**Search for a target elastic constant C11 among crystals of space group I-42m**

The aim was to find which of 14 crystals of space group I-42m has an elastic constant C11 of 95.5 GPa, within 2.0 GPa. Candidates were calculated one after another using PET-OMAD-S in UPET.

Earlier calculations provide the volume per atom for every candidate. These values are given in the following table.

```
candidate   volume per atom (Å³)
AlIn3As4                   26.78
Ga3InP4                    21.34
NaMg2AlTe4                 33.61
InB3P4                     14.30
Mg2AlAgSe4                 25.10
Ga4Bi2SbP                  27.49
Ga4SbAs3                   24.06
Ag2HgSiTe4                 30.80
GaAl3As4                   22.87
NbCu3Se4                   21.13
Mg2GaAgTe4                 31.65
ZnCu2SiSe4                 20.73
MgZn2CdS4                  21.32
Cu2HgSiTe4                 27.51
```

For crystals of space group I-42m, earlier results indicate that the elastic constant C11 is mostly lower where the volume per atom is larger. The choice of candidates follows this trend.

The first candidate was MgZn2CdS4, with an elastic constant C11 of 83.2 GPa. The last result fell short of the target. We therefore moved to a smaller volume per atom and calculated ZnCu2SiSe4 (20.73 Å³), obtaining 94.6 GPa. It is therefore the crystal that was looked for. The search required two runs.